At which strain along [001] under uniaxial stress does the maximum zone-centre phonon frequency without LO shift of SiGeO4 (C222_1) equal 1096.85 cm⁻¹, within 0.40 cm⁻¹? Calculations with PBEsol in Quantum ESPRESSO settle it. The search is limited to -1, 0, +1 and +2 %. Runs cannot be made at any other setting.

The opening run uses 0 %. It yields 1094.21 cm⁻¹. Too low so far. To find the direction, the next run is at +2 %. The result is 1099.70 cm⁻¹. The last two runs define a straight line. It meets the target near +1.0 %. The run is made at +1 %, the nearest setting, and gives 1097.08 cm⁻¹. That is close enough to 1096.85 cm⁻¹. No further runs are needed.